# Dependence of the uniaxial stress of WMoSe2S2 (P3m1) on strain along [11-20] under uniaxial stress

The question is which strain along [11-20] under uniaxial stress gives WMoSe2S2 (P3m1) a uniaxial stress of −2.214 GPa, allowing 0.400 GPa. It is settled by PBE+D3(BJ) calculations in VASP. Of all possible settings, only -2, -1, +1 and +2 % are covered by calculations.

Starting at −2 % yields −4.464 GPa.

It is known that more stretching needs more tensile stress. With the current value too low, the next run uses −1 % and yields −2.120 GPa.

The search is complete after two runs, since the result lies within the tolerance.